## Finding the pressure that gives Ga2BiAs (P-4m2) a target change in volume per atom

At which pressure does the change in volume per atom of Ga2BiAs (P-4m2) reach −1.48 %, within 0.10 %? We answer this with LDA calculations in SIESTA. Our choice is restricted to 0.5, 1, 1.5 and 2 GPa, because these are the only settings at which a run can be done.

The first run, at 1.5 GPa, gives −2.09 %.

That is too low, and from a single run we cannot tell which way to go. A second run at 0.5 GPa gives −0.74 %.

A linear estimate from the last two runs puts the target near 1.05 GPa. We run at 1 GPa, the closest available setting, and get −1.42 %.

With this, we are within the tolerance of the target, and no further runs are needed.

The following table summarises the runs discussed so far, from first to last.

```
pressure (GPa)  change in volume (%)
1.5                            −2.09
0.5                            −0.74
1                              −1.42
```